Finding a target mean nearest-neighbour distance among crystals that contain carbon

The task is to find, among 12 crystals that contain carbon, one whose mean nearest-neighbour distance is 2.267 Å within 0.020 Å. The mean nearest-neighbour distance comes from PET-OMat-S calculations in UPET 0.3.1, run for one candidate at a time. Every candidate has a known mean atomic mass, shown in the following table.

```
candidate   structure  mean atomic mass (u)
TaAl2C2      P6_3/mmc                 51.79
Ta5VC4          P-3m1                100.37
Hf4CN2         I4/mmm                107.71
Ti4AlCdC2       P-6m2                 44.36
RbAlC2O6          R-3                 23.25
VSi3C4           P3m1                 22.91
Al3C2F          P-4m2                 20.66
Hf2Nb2PC2N     I4/mmm                 76.47
TiCrC2           R-3m                 30.97
Ta2C        CdI2 type                124.64
TaSiC2             Pm                 58.26
Ta6VSiC4        P-6m2                101.06
```

Earlier results for crystals that contain carbon show that those with a higher mean atomic mass mostly have a larger mean nearest-neighbour distance. That guides the choice of the next candidate.

I started with TaAl2C2 and got a mean nearest-neighbour distance of 2.100 Å. The last result lies below the target. Going to a higher mean atomic mass, the choice is Hf2Nb2PC2N with 76.47 u, giving 2.268 Å. This is close enough to 2.267 Å, and the search ends here after two runs.